Calculations with LDA in SIESTA 5.4.2 were used to find the pressure at which the mean nearest-neighbour distance of TiHgBi2O6 (P4mm) is 1.992 Å, within 0.001 Å. There are no runs outside 0, 2, 4 and 6 GPa, so intermediate settings cannot be checked.

At 4 GPa the result is 1.987 Å.

Current result: too low. Pressure usually brings the atoms closer together, so the correction points one way, and 0 GPa is the next run. It gives 1.997 Å.

The last two runs, joined by a straight line, reach the target at roughly 2.0 GPa. At 2 GPa, the nearest possible setting, the result is 1.992 Å.

That is within the tolerance of the target, so the search stops here after three runs.